For AlAs (zinc blende), where does the density hit 3.85 g/cm³, to within 0.02 g/cm³, as we vary the pressure? We find out with r2SCAN in VASP 6.6.1. Keep in mind, though, that runs are possible at 0, 2, 4 and 8 GPa and nowhere in between.

The first run is at 8 GPa, and it comes out at 4.04 g/cm³. What we have so far is too high. Physics helps here: pressure raises the density. Following that, the next setting is 4 GPa, and it gives 3.88 g/cm³. We're heading in the right direction, just not far enough yet. Going on to 2 GPa gives 3.79 g/cm³. What we end up with is a target, 3.85 g/cm³, caught between 2 GPa and 4 GPa, two adjacent settings whose results both miss it by more than the tolerance. Of the two, 4 GPa comes closer, giving 3.88 g/cm³, and a linear estimate between them places the target at about 3.3 GPa.